For InN (zinc blende), we look for the thickness of a film with (110) faces that brings the electron affinity to 4.508 eV, to within 0.010 eV, using PBE+D3(BJ) calculations in CP2K. Before these calculations, the crystal structures were relaxed with PBEsol. The available settings are limited to 5.3, 7.1, 8.8 and 10.6 Å.

The search opens with a run at 8.8 Å. The result is 4.708 eV.
Since the result is above the target and one run cannot show the way, the next run is at 10.6 Å. It comes out at 4.755 eV.
Wrong direction. The next run goes to the other side, to 5.3 Å, and gives 4.502 eV.
Close enough to 4.508 eV, so no further runs are needed.